## Al2Cu (I4/mcm): solving for the strain along [001] under uniaxial stress that yields a given volume per atom

We want to find the strain along [001] under uniaxial stress at which Al2Cu (I4/mcm) has a volume per atom of 14.35 Å³, give or take 0.01 Å³. The runs use PBEsol in the unnamed plane-wave code. The settings available for a run are -1.2, 0, +1.2 and +2.4 %, and nothing in between.

We start at +1.2 % and get 14.53 Å³. So far the value is too high, and stretching a crystal usually gives it more volume. That points to 0 % as the next setting, and it gives 14.45 Å³. A straight line through the last two runs reaches the target at about −1.5 %. The nearest available setting is −1.2 %, which gives 14.35 Å³. That is close enough to 14.35 Å³, and the search ends after three runs.